## Adjusting share of Si replaced by Ge to reach a target lattice parameter a for WSi2 (I4/mmm)

Search over share of Si replaced by Ge for WSi2 (I4/mmm): the lattice parameter a should come to 3.254 Å within 0.006 Å. Calculations: BEEF-vdW, VASP. Only the settings 0, 25, 50, 75 and 100 % are open for runs.

At 50 % the calculation gives 3.283 Å. The value is above the target, and the direction is not yet known. Second run at 0 % gives 3.223 Å.

From a linear estimate, the target lies at about 26 %. Running the nearest setting, 25 %: 3.254 Å. This is within the tolerance, so the search ends.

Each run from the text above is listed below in the sequence in which it was done.

```json
[
  {"share replaced (%)": 50, "a (Å)": 3.283},
  {"share replaced (%)": 0, "a (Å)": 3.223},
  {"share replaced (%)": 25, "a (Å)": 3.254}
]
```